**Finding a crystal with a chosen shear modulus among crystals of space group C2/m that contain oxygen**

Target: shear modulus of 13.34 GPa ± 2.00 GPa among 10 crystals of space group C2/m that contain oxygen. Candidates are calculated one by one with MACE-MPA-0 in MACE 0.3.16.

Each candidate's formation energy is already known from earlier calculations, as listed below.

| candidate | formation energy (eV/atom) |
|---|---|
| Na5Li2AgO4 | −1.18 |
| Sr2HfPbO6 | −2.71 |
| Sc3Ga4InO12 | −2.60 |
| Sc2InCu3O6 | −2.07 |
| HfTiZn2O6 | −2.64 |
| HfGeO4 | −2.69 |
| Mg6Si2SO | −0.68 |
| Ca10ZnCdO12 | −2.79 |
| Sr3Pt2O7 | −1.78 |
| LuYO3 | −3.70 |

In earlier results for crystals of space group C2/m that contain oxygen, formation energy and shear modulus mostly move in opposite directions: a higher formation energy goes with a lower shear modulus. The next candidate is chosen on that basis.

1. HfGeO4 is calculated first and gives 28.38 GPa.
2. Too high, so a crystal with a higher formation energy is next: Sc2InCu3O6 (formation energy −2.07 eV/atom). It gives 36.63 GPa.
3. Sc2InCu3O6 went the wrong way despite its formation energy, so the formation energy alone does not decide. Continuing. To bring the value down, Na5Li2AgO4 is chosen for its higher formation energy (−1.18 eV/atom). Result: 15.24 GPa.

This crystal meets the target within the tolerance. The search stops here.